## Finding the biaxial strain in the (110) plane that gives Si (diamond) a chosen in-plane stress

The question is at which biaxial strain in the (110) plane the in-plane stress of Si (diamond) reaches 1.80 GPa, within 0.30 GPa. Calculations with SCC-DFTB in DFTB+ answer it. Runs are available only at -1.6, -0.8, +0.8 and +1.6 %.

The first run, at -1.6 %, gives -3.50 GPa. The next run uses -0.8 % and gives -1.73 GPa. This choice follows from the last result, which was too low, and from the fact that more stretching needs more tensile stress.

A straight line through the last two points crosses the target at about +0.80 %. The run at +0.8 %, the nearest setting, gives 1.68 GPa. This meets the target of 1.80 GPa within the tolerance. The search is complete.